At which biaxial strain in the (11-20) plane does the volume per atom of Pr2SO2 (P-3m1) reach 17.671 Å³ within 0.020 Å³? Determined by calculations with PBEsol in VASP. Of all settings, only 0, +0.5, +1 and +1.5 % can be used for runs.

At 0 % the value is 17.451 Å³.

Current value: too low. Because stretching a crystal usually gives it more volume, the search moves to +0.5 % and obtains 17.569 Å³.

By a straight line through the last two runs, the target lies at about +0.93 %. Run at +1 %, the nearest available: 17.666 Å³.

That matches 17.671 Å³ within tolerance, and the search stops here, after three runs.

Each run above, listed in sequence:

```json
[
  {"strain (%)": 0, "volume per atom (Å³)": 17.451},
  {"strain (%)": 0.5, "volume per atom (Å³)": 17.569},
  {"strain (%)": 1, "volume per atom (Å³)": 17.666}
]
```